This search aimed to find the biaxial strain in the (001) plane that brings the volume per atom of Sr3Mo2O7 (I4/mmm) to 14.254 Å³, within 0.040 Å³. All runs used RPBE in SIESTA. Calculations could be set up at -2, -1, 0, +1 and +2 % and at no other settings.

The search began at 0 %. The result was 14.087 Å³. Because stretching a crystal usually gives it more volume and the last result was too low, the next setting followed directly: +1 %. Its run gave 14.263 Å³. The target was met at +1 % with 14.263 Å³.